The aim was to find the biaxial strain in the (0001) plane at which the band gap of ZnGeN2 (R-3m) reached 0.65 eV, within 0.02 eV. Each run was a PBEsol calculation in Quantum ESPRESSO. No runs were possible at settings other than -2.4, -1.2, 0, +1.2 and +2.4 %.

At 0 %, the first result was 0.76 eV. The value was above the target. With only one run the direction was unknown, so a second run followed at +2.4 %, giving 0.56 eV. A linear estimate from the last two runs put the target at about +1.3 %, so the next run was at +1.2 %, the closest setting available. It gave 0.65 eV. This met the target within the tolerance. In all, three runs were made.